Which of 14 crystals that contain carbon has a mean nearest-neighbour distance of 1.758 Å, within 0.020 Å? We calculate the mean nearest-neighbour distance one candidate at a time with PET-OMAD-S in UPET 0.3.1.

For guidance, the mean atomic mass of each candidate is listed:

\begin{tabular}{lrr}
\hline
candidate & structure & mean atomic mass (u) \\
\hline
Si4Ge4SnC & Cm & 53.36 \\
Nb4C5 & I4/m & 47.96 \\
K2CaC2O6 & R-3m & 21.66 \\
ZnCO3 & R-3c & 25.08 \\
Nb4CN4 & I4/m & 48.85 \\
Si3GeC4 & Cm & 25.62 \\
Si4GeSn2C5 & Pm & 40.20 \\
SiGe5C4 & Cm & 43.93 \\
Nb5MoB3C3 & P3m1 & 52.41 \\
TiSiC2 & P-4m2 & 24.99 \\
ZrTi2C3 & Immm & 37.17 \\
Nb4AlRuC2 & P-3m1 & 65.46 \\
B4C3 & R-3m & 11.32 \\
ZrTi3C4 & Pm-3m & 35.36 \\
\hline
\end{tabular}

Guided by earlier results, in which crystals that contain carbon with a higher mean atomic mass mostly show a larger mean nearest-neighbour distance, the search proceeds accordingly.

We start with Nb5MoB3C3, whose mean nearest-neighbour distance comes out as 2.212 Å.

This is too high, so a crystal with a lower mean atomic mass follows: Si3GeC4 (25.62 u), giving 1.766 Å.

With this result, the crystal matching 1.758 Å is found.